**Selection from crystals of space group R3m for a given shear modulus**

10 crystals of space group R3m are candidates. Target shear modulus: 19.2 GPa, within 0.9 GPa. Each is calculated in turn with PET-MAD-S 1.6+D3(BJ) in UPET 0.3.1.

Earlier calculations give the volume per atom of each candidate:

```
candidate	volume per atom (Å³)
ScAl2InN4	10.0
ZnSnSe2	27.3
BiSbTe3	33.9
AlGa4As5	22.5
MoTeSe	22.7
BiSbS3	25.0
Bi4TeSe5	29.7
ZnS	19.3
In8As5P3	27.0
BiSbSe3	27.9
```

The choice is guided by earlier results for crystals of space group R3m: where the volume per atom is larger, the shear modulus is mostly lower.

Run 1 is AlGa4As5, with shear modulus at 41.0 GPa. The result is too high, so In8As5P3 follows, its volume per atom larger at 27.0 Å³. Result 25.8 GPa. The last two results, joined by a straight line, reach the target at a volume per atom of approximately 29.0 Å³. The next candidate is therefore Bi4TeSe5 (29.7 Å³), giving 18.9 GPa. This is the crystal sought, found after three runs.